The question addressed here is which of 11 crystals of three elements has a band gap of 3.322 eV, within 0.300 eV. The band gap is calculated for one candidate at a time with mBJ in VASP 6.6.1. The atomic positions and cell shapes were taken from earlier relaxations carried out with r2SCAN. For all candidates, the mean atomic mass is available beforehand and appears in the table that follows.

```
candidate,structure,mean atomic mass (u)
K4CdP2,R-3m,47.2
LuNbO4,P-4m2,55.3
BPO4,P3_121,17.6
LuGaO3,P6_3/mmc,58.5
SiGeO4,Cc,27.5
GaInS2,I222,62.2
Ga6As5N,P31m,67.2
Cs2TeCl6,Fm-3m,67.3
ZnCO3,R-3c,25.1
AlAuS2,R-3m,72.0
CaSnO3,cubic perovskite,41.4
```

The choice of candidates rests on earlier findings for crystals of three elements, according to which their mean atomic masses and band gaps mostly vary in opposite directions.

The first candidate is GaInS2, and its band gap comes out at 0.601 eV. As the result is too low, CaSnO3 is chosen next, its mean atomic mass of 41.4 u being lower. It produces 3.353 eV. The result matches the target of 3.322 eV, so this crystal is the one sought, found after two runs.